# Screening crystals of three elements by effective hole mass

The task is to find, among 9 crystals of three elements, the one with an effective hole mass of 0.408 mₑ within 0.070 mₑ. Calculations with SCAN in VASP treat the candidates one by one. The following table gives the band gap of each candidate from earlier calculations.

| candidate | structure | band gap (eV) |
|---|---|---|
| Ca2TeS | P4/mmm | 2.19 |
| K2TeO3 | P-3 | 3.81 |
| InBN2 | R3m | 1.13 |
| AlInAs2 | P-4m2 | 1.08 |
| ZrGeO4 | Cmmm | 1.89 |
| HfSi2C3 | P6_3mc | 1.29 |
| AlIn5N6 | P31m | 0.58 |
| LaScO3 | P3m1 | 3.96 |
| Mg4Te3Se | P3m1 | 2.58 |

In earlier results for crystals of three elements, the effective hole mass is mostly larger when the band gap is larger. The candidates are chosen with this in mind.

1. The search starts with HfSi2C3, whose effective hole mass comes out at 0.516 mₑ.
2. That is too high, so the next candidate has a smaller band gap: InBN2, with a band gap of 1.13 eV. It gives 0.354 mₑ.

With this match, the search concludes after two runs.